## Screening crystals of space group Imm2 by Young's modulus

We calculate the Young's modulus of 13 crystals of space group Imm2 with PET-OMat-S in UPET, one candidate at a time, until one comes within 8 GPa of 204 GPa.

The table below lists the volume per atom of each candidate, taken from earlier calculations.

| candidate | volume per atom (Å³) |
|---|---|
| FeNi2Pt2 | 13.16 |
| MgCd2Se2S | 27.49 |
| Hf2SiPbO8 | 11.93 |
| Si2Ge4Sn3C | 23.16 |
| TbYAl8 | 19.12 |
| CoIrRuSi6 | 14.28 |
| TiWAs2 | 16.64 |
| V4Mn4N | 11.33 |
| Ta2Nb2MoC5 | 11.16 |
| AlNiCu | 12.07 |
| MgHg2S3 | 25.56 |
| HfMoP2 | 16.15 |
| Co3NiCu | 11.02 |

For crystals of space group Imm2, earlier calculations suggest that as volume per atom rises, Young's modulus tends to fall. The choice of the next candidate follows this trend.

1. For V4Mn4N, the first candidate, we get 237 GPa.
2. Above target. Going to a larger volume per atom, we calculate FeNi2Pt2 (13.16 Å³) and get 202 GPa.

This crystal meets the target within the tolerance. The search took two runs in total.